Finding the biaxial strain in its plane that gives Sn3Se2S4 (single layer) its wanted ionisation energy

Calculations with PBEsol in VASP tell us at which biaxial strain in its plane the ionisation energy of Sn3Se2S4 (single layer) equals 6.276 eV within 0.010 eV. Only the settings 0, +0.75, +1.5 and +3 % are available for a run, and the search stays within them.

Starting at +0.75 %, we find 6.217 eV. We need a second point, because the value is too low and one run does not show the way. At 0 % we get 6.150 eV. From a straight line through the last two points, the target lies at about +1.41 %. The nearest setting, +1.5 %, gives 6.281 eV. The search ends here, since the result matches 6.276 eV within the tolerance.